## Target maximum zone-centre phonon frequency without LO shift among crystals of two elements

One candidate at a time, EAM calculations in LAMMPS give the maximum zone-centre phonon frequency without LO shift of 13 crystals of two elements, until one reaches 240.68 cm⁻¹ within 5.00 cm⁻¹. The mean atomic mass of each candidate is already known:

```
candidate,mean atomic mass (u)
Ni3Pd (Imm2),70.6
TiCu (CsCl type),55.7
Ta5Mo (Cmmm),166.8
CoW15 (Pm-3m),176.0
CoCu (Amm2),61.2
Ta7W (Im-3m),181.3
Fe5Co2 (C2/m),56.7
Al7Pt (Fm-3m),48.0
TaMo2 (Cmcm),124.3
TaW7 (P2/m),183.5
Al3Pt2 (P-3m1),94.2
WMo (Cmme),139.9
CoAg2 (fluorite),91.6
```

The choice is guided by earlier results for crystals of two elements: where the mean atomic mass is higher, the maximum zone-centre phonon frequency without LO shift is mostly lower.

The search begins with CoCu, at 296.72 cm⁻¹. The result is too high. Next is TaMo2, whose mean atomic mass is higher (124.3 u), giving 254.40 cm⁻¹. A straight line through the last two results puts the target at a mean atomic mass of about 144.8 u. Of those left, WMo comes nearest (139.9 u) and gives 270.88 cm⁻¹. With WMo, the result moved away from the target despite its mean atomic mass. The mean atomic mass is thus only a partial guide, and the search proceeds. Since the value exceeds the target, CoW15 follows, with a higher mean atomic mass (176.0 u) and a result of 240.60 cm⁻¹. The target of 240.68 cm⁻¹ is met by CoW15, at 240.60 cm⁻¹, after four runs.